The question here was which of the 8 crystals that contain gallium reaches a band gap of 2.5 eV to within 0.1 eV. I used r2SCAN+SOC in the unnamed plane-wave code and calculated the candidates one after the other. I started from earlier calculations of the formation energy, which I collected for all candidates in this table:

```
candidate         formation energy (eV/atom)
Sc3Ga5N8 (P3m1)                      -1.0496
ZnGaCuIr (I-4m2)                     -0.2528
Ga3BAs3N (Cm)                        -0.1417
GaAlP2 (P3m1)                        -0.6271
AlGaBi2 (P3m1)                        0.0383
Ga3InBBi5 (R3m)                       0.2477
GaAlAs2 (P3m1)                       -0.5358
GaAlN2 (P3m1)                        -1.1360
```

For crystals that contain gallium, earlier results suggest that the band gap is mostly smaller when the formation energy is higher. I used this rule to pick candidates.

For Ga3BAs3N, the first candidate, I got a band gap of 0.0 eV.

The value was too low. I therefore picked GaAlN2, with a lower formation energy of -1.1360 eV/atom, and got 3.4 eV.

Since the result was above the target, I moved to a higher formation energy and tried Sc3Ga5N8 (-1.0496 eV/atom), which gave 2.5 eV.

That meets the target of 2.5 eV within the tolerance, so this is the crystal I wanted, found after three runs.